The aim is a minimum direct gap of 3.7 eV, within 0.2 eV, among 15 crystals that contain chlorine. Each candidate gets its own HSE06@PBE calculation in GPAW. Structures were relaxed beforehand with PBE.

Candidates and their known mean atomic mass:

| candidate | mean atomic mass (u) |
|---|---|
| BaCSNCl (P2_1/m) | 46 |
| RbClO3 (R3m) | 34 |
| RbCl (P6_3/mmc) | 60 |
| LaCl3 (P6_3/m) | 61 |
| CsPbICl2 (Pmmm) | 108 |
| CsRbICl (R3m) | 95 |
| BaPbCl2F2 (R-3m) | 76 |
| Cs6Cl4O (R-3c) | 87 |
| Cs2InAuCl6 (Pmn2_1) | 79 |
| Ca2ClF3 (R3m) | 29 |
| Rb2PdCl6 (Fm-3m) | 54 |
| CaPb2Cl6 (I4/mmm) | 74 |
| Cs4RbBr2Cl3 (P4/mmm) | 88 |
| CsTlICl (P4mm) | 125 |
| LaClO (P4/nmm) | 63 |

For crystals that contain chlorine, past results show a higher mean atomic mass usually together with a smaller minimum direct gap. Candidates are picked accordingly.

First candidate: CsRbICl, with a minimum direct gap of 4.7 eV. Too high. Next is CsPbICl2, which has a higher mean atomic mass (108 u), giving 3.7 eV. That matches the target within tolerance, and the search ends with this crystal.